# Finding the strain along [110] under uniaxial stress that gives Si (diamond) the wanted volume per atom

The question here is at which strain along [110] under uniaxial stress the volume per atom of Si (diamond) reaches 20.221 Å³, within 0.030 Å³. I answer it with calculations using SCC-DFTB in DFTB+. Runs are possible only at the following settings: -2.4, -1.2, 0, +1.2 and +2.4 %.

The run at 0 % comes out at 20.340 Å³. The value so far is too high. Since stretching a crystal usually gives it more volume, the next run moves to -2.4 %, which gives 20.070 Å³. Linearly, the last two runs point to about -1.1 %. The run at -1.2 %, as close as the settings allow, gives 20.206 Å³. The target of 20.221 Å³ is now met within the tolerance, so the search ends after three runs.